Runs with MACE-MPA-0 in MACE 0.3.16 are used to find the share of Sc replaced by Y at which ScB2 (P6/mmm) reaches a mean nearest-neighbour distance of 2.072 Å. A deviation of up to 0.005 Å is accepted. Calculations can be done for 0, 25, 50, 75 and 100 % and for no other setting.

We start at 100 %. The result is 2.159 Å.

The first run at an extreme setting gave a value that was too high. This leaves settings on one side only. We therefore try 75 %. The result is 2.116 Å.

Drawing a straight line through the last two results gives about 49 %. The nearest setting we can use is 50 %. There the value is 2.075 Å.

This is close enough to the target of 2.072 Å. The search is complete.